Which number of layers brings the ionisation energy of ZrS2 (CdI2 type) to 6.30 eV? We accept results within 0.01 eV. Each run is done with VASP 6.6.1 at the PBE+D3(BJ) level. Only the settings 1, 2, 3 and 4 layers are available for runs.

At 1 layer, the first calculation gives 6.39 eV.

Run one sat at the edge of the available settings. The value it gave was too high. So the search can only move one way from here. Next up is 3 layers, which gives 6.36 eV.

Right direction, too short a step. A run at 4 layers gives 6.30 eV.

This value is close enough to the target of 6.30 eV. The search took three runs.